## Selecting among crystals of space group P3m1 by elastic constant C33

The aim is to find, among 8 crystals of space group P3m1, one whose elastic constant C33 equals 365 GPa within 10 GPa. Candidates are calculated one at a time with MACE-MPA-0, using MACE. The following table lists the mean nearest-neighbour distance of the candidates, taken from earlier calculations.

```
candidate   mean nearest-neighbour distance (Å)
AgAuPd2Sn2                               2.8269
YGaBi2                                   2.8721
SrMgCuP2                                 2.6290
LaSc3O6                                  2.1728
Al2CoNi                                  2.4494
Zr2Nb4C3N3                               2.2428
Co3Ag2Ru                                 2.5403
Hg2TeSe                                  2.7630
```

Earlier results for crystals of space group P3m1 show that those with a larger mean nearest-neighbour distance mostly have a lower elastic constant C33. This guides the choice of candidates.

The first candidate is AgAuPd2Sn2, with a calculated elastic constant C33 of 113 GPa. Being below the target, the result calls for a smaller mean nearest-neighbour distance. The next candidate, Zr2Nb4C3N3 at 2.2428 Å, gives 493 GPa. From the last two results, a linear estimate suggests a mean nearest-neighbour distance of about 2.4395 Å. Among the remaining crystals, Al2CoNi (2.4494 Å) is closest, and its value is 293 GPa. The results indicate that the wanted crystal should have a mean nearest-neighbour distance between 2.2428 Å and 2.4494 Å, in line with the rule used to select candidates. None of the candidates not yet computed lies in this range. The closest value obtained was 293 GPa, for Al2CoNi, with 365 GPa as the target. The search comprised three runs in total.